Using MACE 0.3.16 with MACE-MPA-0, surface energy is calculated candidate by candidate to find which of 12 films with (10-10) faces reaches 1.324 J/m² within 0.090 J/m². Earlier calculations give the mean nearest-neighbour distance of each candidate, as listed below.

```
candidate,crystal structure,film,mean nearest-neighbour distance (Å)
Al6Co2CuIr3(10-10),P-3m1,3.6 Å,2.46
Pb6Te5Se(10-10),P-3m1,7.8 Å,3.03
TaN(10-10),P-62m,10.6 Å,2.00
CuCl(10-10),wurtzite,6.6 Å,2.28
InAs(10-10),wurtzite,15.1 Å,2.65
BaNaP(10-10),P-62m,13.6 Å,3.04
ZrRuP(10-10),P-62m,22.2 Å,2.54
CaMgS2(10-10),R-3m,4.5 Å,2.58
NiPdSi(10-10),P-62m,5.3 Å,2.34
HfTi2N3(10-10),P-3m1,7.9 Å,2.04
ReB2(10-10),P6_3/mmc,7.5 Å,1.92
LuSc2N3(10-10),P-3m1,11.2 Å,2.14
```

The choice of candidates relies on a trend from earlier results for films with (10-10) faces: a larger mean nearest-neighbour distance mostly goes with a lower surface energy.

The first candidate, Pb6Te5Se(10-10), gives a surface energy of 0.281 J/m². A smaller mean nearest-neighbour distance is needed, and CaMgS2(10-10) (2.58 Å) is calculated next, returning 0.730 J/m². A straight line through the last two results puts the target at a mean nearest-neighbour distance of about 1.98 Å. Closest among those left is TaN(10-10) (2.00 Å), which gives 2.670 J/m². A larger mean nearest-neighbour distance is needed, and Al6Co2CuIr3(10-10) (2.46 Å) is calculated next, returning 2.108 J/m². Next is ZrRuP(10-10), whose mean nearest-neighbour distance of 2.54 Å is larger. Its result is 1.988 J/m². The search concluded without a match. Based on the results obtained and the rule guiding the selection, the desired crystal should have a mean nearest-neighbour distance between 2.54 Å and 2.58 Å, yet none of the remaining untried candidates falls within this range. The closest computed value, 0.730 J/m², was found for CaMgS2(10-10).